**Finding the biaxial strain in the (001) plane at which PtS (P4_2/mmc) has a desired density**

The aim was to find the biaxial strain in the (001) plane at which PtS (P4_2/mmc) attained a density of 10.298 g/cm³ within 0.030 g/cm³. Calculations were performed with PBEsol in VASP 6.6.1. Only the settings -4.5, -3, -1.5 and 0 % were available for the calculations.

We started at −3 % and obtained 10.663 g/cm³. The next step followed from the fact that stretching a crystal usually lowers its density. Given that the value so far was too high, 0 % was evaluated and produced 10.301 g/cm³. This met the target of 10.298 g/cm³ within the tolerance, completing the search after two runs.